Target mean nearest-neighbour distance in crystals of space group P3m1 that contain nitrogen: candidate search

Search among 12 crystals of space group P3m1 that contain nitrogen for a mean nearest-neighbour distance of 2.1086 Å, within 0.0200 Å. Method: RPBE in SIESTA 5.4.2, one candidate per run. The table lists the mean atomic mass of each candidate, known beforehand.

```
candidate  mean atomic mass (u)
CdGeN2                     53.3
AlBN2                      16.5
Al3PN2                     23.3
TiCrN                      38.0
Ga3AlN4                    36.5
In2PN                      68.7
Ga2PN                      46.1
ZrHfCN                     73.9
GaIn2As2N                  77.2
TiWN                       81.9
HfTiVN3                    53.2
ZnGeN2                     41.5
```

Among crystals of space group P3m1 that contain nitrogen, a higher mean atomic mass mostly goes with a larger mean nearest-neighbour distance, according to earlier results. The search uses this. First candidate: GaIn2As2N. Its mean nearest-neighbour distance is 2.3631 Å. Too high. Next is HfTiVN3, with the lower mean atomic mass of 53.2 u, giving 2.1558 Å. A straight line through the last two results puts the target at a mean atomic mass of about 47.7 u. Nearest among those left: Ga2PN (46.1 u), giving 2.1198 Å. With a target of 2.1086 Å, this crystal meets the criterion, and no further crystals are needed.